**The transverse strain of RuGe (C2/m) as a function of the strain along [001] under uniaxial stress**

The question here is which strain along [001] under uniaxial stress brings the transverse strain of RuGe (C2/m) to 0.8 % within 0.1 %, and we address it with PBEsol in the unnamed plane-wave code. Runs were possible at -2, -1, +1 and +2 % and at no other settings, which limits the question to these points.

We begin at +1 %, which yields -0.6 %. The value so far was too low. Because a crystal that is stretched in one direction usually shrinks across it, the next run used -2 %, which gave 1.0 %. With the target bracketed by the runs at -2 % and +1 %, the next calculation at -1 % gives 0.5 %. Between -2 % and -1 %, two neighbouring settings, the result crosses 0.8 %, but neither value is close enough to count. The best available is -2 %, which gives 1.0 %. Interpolating linearly between the two suggests that the target would be met at about -1.6 %.

The following table summarizes each of the runs described above, listed in the order they were made.

\begin{tabular}{lr}
\hline
strain (\%) & transverse strain (\%) \\
\hline
1 & -0.6 \\
-2 & 1.0 \\
-1 & 0.5 \\
\hline
\end{tabular}